## Finding the biaxial strain in the (001) plane at which Al2InN3 (I-4m2) has the required mean nearest-neighbour distance

PET-OMat-S calculations in UPET are used to find at which biaxial strain in the (001) plane the mean nearest-neighbour distance of Al2InN3 (I-4m2) equals 1.937 Å, within 0.002 Å. Calculations can be carried out only at the following settings: -4.5, -3, -1.5 and 0 %.

Starting at 0 %, the result is 1.960 Å. It is known that stretching a crystal usually moves its atoms apart. With the current value too high, the search moves to -3 %, and the run returns 1.941 Å. This moved toward the target without reaching it, so -4.5 % is tried next and gives 1.932 Å. Since -4.5 % and -3 % are adjacent settings whose results enclose the target of 1.937 Å, no further setting can be tried, and neither result is within the tolerance. The closest value is 1.941 Å, from -3 %. By linear interpolation, the target would be reached at about -3.7 %.